Which of 8 copper-doped crystals has a change in volume per atom of −0.412 %, give or take 0.070 %? To answer this, we calculate the change in volume per atom of one candidate after another, using r2SCAN in the unnamed code. For every candidate the distance to the site's neighbours is known from earlier calculations, and the table below summarises these values.

```
candidate,crystal structure,defect,mean distance to neighbours (Å)
Au5Sn,R32,"Cu-doped, cell of 24 atoms",2.8961
NiSi2,fluorite,"Cu-doped, cell of 48 atoms",2.4563
AlAs,zinc blende,"Cu-doped, cell of 32 atoms",2.3913
FeCo3B4,Pm,"Cu-doped, cell of 32 atoms",2.1736
NbN,NiAs type,"Cu-doped, cell of 36 atoms",2.2728
Ni3Si,Cu3Au type,"Cu-doped, cell of 32 atoms",2.4656
Ge3SnTe3Se,Pm,"Cu-doped, cell of 32 atoms",3.0514
In3Ni2,P-3m1,"Cu-doped, cell of 30 atoms",2.7791
```

Since earlier results for copper-doped crystals show that those with a larger distance to the site's neighbours mostly have a smaller change in volume per atom, we let the distance to the site's neighbours guide our choice. As a first candidate we take Cu-doped Au5Sn, which gives −1.206 %. Since we are below the target, the next candidate should have a smaller distance to the site's neighbours. We choose Cu-doped NiSi2, whose distance to the site's neighbours is 2.4563 Å, and get −0.351 %. At −0.351 %, the result for Cu-doped NiSi2 meets the target of −0.412 %, and the search is complete after two runs.